Goal: find the biaxial strain in the (0001) plane that brings the density of AlGaInN3 (P3m1) to 5.73 g/cm³ within 0.01 g/cm³, using PBEsol calculations in VASP. Runs are available only at -1.5, -0.75, 0, +0.75 and +1.5 %.

My first setting was 0 %, which gives 5.67 g/cm³.

The value so far is too low. Since stretching a crystal usually lowers its density, I moved to −0.75 %, which gave 5.73 g/cm³. That is within tolerance, so I stopped there.